Strain along [001] under uniaxial stress needed for a given uniaxial stress in LiFeP (P4/nmm)

Calculations with LDA, run in VASP, were used to find the strain along [001] under uniaxial stress that brings the uniaxial stress of LiFeP (P4/nmm) to -3.58 GPa, allowing a deviation of 0.30 GPa. For this question the available runs cover -3, -1.5, +1.5 and +3 % only.

The opening run is made at -1.5 % and comes out at -1.78 GPa.

Given that more stretching needs more tensile stress, a result that is too high calls for a move toward -3 %. The run there gives -3.61 GPa. With this the result falls inside the tolerance, so no further runs are needed.